## Screening films that contain oxygen for a target band gap

Goal: one of 9 films that contain oxygen with a band gap of 2.643 eV, within 0.100 eV. Candidates are calculated singly with r2SCAN in VASP.

For each candidate, the mean nearest-neighbour distance from earlier calculations is:

```
candidate     crystal structure    film  mean nearest-neighbour distance (Å)
Ag2PdO2(010)               Immm   4.5 Å                                2.144
Ta2O5(001)                 C2/c   8.0 Å                                1.845
V2Zn2O7(110)               C2/m  10.1 Å                                1.770
V2CdO6(010)                C2/m   3.6 Å                                1.744
HfSnO4(100)              P2_1/m  11.3 Å                                1.985
Li5AlO4(010)               Pmmn   9.6 Å                                1.821
ThSeO(100)               P4/nmm   8.0 Å                                2.532
MgCd3O4(010)               Amm2  12.9 Å                                2.057
NaSbO2(110)                C2/c   9.2 Å                                2.049
```

For films that contain oxygen, earlier results link a larger mean nearest-neighbour distance to a lower value of band gap in most cases. I pick candidates with this in mind.

For Ta2O5(001), the first candidate, the band gap comes out as 3.420 eV.

Above the target. A crystal with a larger mean nearest-neighbour distance comes next, HfSnO4(100) with 1.985 Å, giving 2.675 eV.

With this crystal the search is complete after two runs.